Here is our question. At which share of P replaced by Sb does the bulk modulus of BP (zinc blende) reach 169 GPa, within 3 GPa? We answer it with PBEsol calculations in VASP. Only the following settings can be chosen for a run: 0, 25, 50, 75 and 100 %.

Our starting point is 50 %. There the calculation gives 132 GPa. The result is below the target. We do not yet know the direction to move. We try 75 % and get 118 GPa. That step took us away from the target. We turn around and try 0 %. We get 169 GPa. That is what we wanted. The target of 169 GPa is reached within the tolerance, and the search ends after three runs.